Finding a crystal with a wanted band gap among crystals that contain boron

Among 13 crystals that contain boron, which has a band gap of 0.704 eV? We accept a deviation of 0.080 eV. The band gap comes from r2SCAN calculations in VASP, one candidate at a time. We already know the mean nearest-neighbour distances from earlier calculations. They are:

| candidate | structure | mean nearest-neighbour distance (Å) |
|---|---|---|
| InB4Sb5 | R3m | 2.33 |
| GaBSbP | R3m | 2.14 |
| B2PN | P3m1 | 1.70 |
| B2Se3 | P3_121 | 1.94 |
| In4B4Sb5As3 | Pmm2 | 2.39 |
| Al2GaB3P6 | P3m1 | 2.10 |
| Ti5SiB2 | I4/mcm | 2.28 |
| Ni4B3 | Pnma | 1.98 |
| BP | zinc blende | 1.96 |
| Nb3B2 | P4/mbm | 2.23 |
| AlBAs2 | I2_12_12_1 | 2.20 |
| GaBO3 | R-3c | 1.50 |
| TiBO3 | R-3c | 1.52 |

Among crystals that contain boron, those with a larger mean nearest-neighbour distance mostly have a smaller band gap, according to earlier results. The search follows this. Starting with Nb3B2, we obtain 0.000 eV. Since the value is too low, the next candidate has a smaller mean nearest-neighbour distance. That is Al2GaB3P6, with 2.10 Å. Its result is 0.690 eV. This is the crystal we looked for.